## Crystals that contain nickel screened by formation energy

Aim: to find which of 16 crystals that contain nickel has a formation energy of −0.34 eV/atom, within 0.02 eV/atom. The formation energy is calculated with PBE in SIESTA 5.4.2, one candidate at a time. Values of mean nearest-neighbour distance from earlier calculations are given for all candidates in the table below.

```
candidate,mean nearest-neighbour distance (Å)
Ni4Cu5Sn3 (P3m1),2.59
Fe2Ni3Pt3 (Pmm2),2.54
Fe2NiPt (P2/m),2.60
NiRu3Si4 (R3),2.41
Co3NiSi8 (R-3m),2.31
Co2Ni2SiGe3 (Pm),2.34
CoNiPtRu (Pmmm),2.60
MnFeNi3Pd3 (P4mm),2.58
Al3Ni2 (R-3m),2.50
Ni3RuSi4 (Pm),2.33
Ga3Ni5 (Cmmm),2.47
Ni3PtSi8 (R-3m),2.36
CoNi2IrSi8 (Cm),2.35
NiPdTeSe (P3m1),2.64
NiPd (R-3m),2.63
Co2NiCu (I4/mmm),2.46
```

For crystals that contain nickel, previous results show that the formation energy is mostly higher where the mean nearest-neighbour distance is larger. The next candidate is chosen with this in mind.

CoNi2IrSi8 is calculated first, giving a formation energy of −0.42 eV/atom. Since the value lies below the target, Ni3PtSi8 is chosen for its larger mean nearest-neighbour distance of 2.36 Å. Its result is −0.35 eV/atom. This is the crystal that was sought, and the search ends.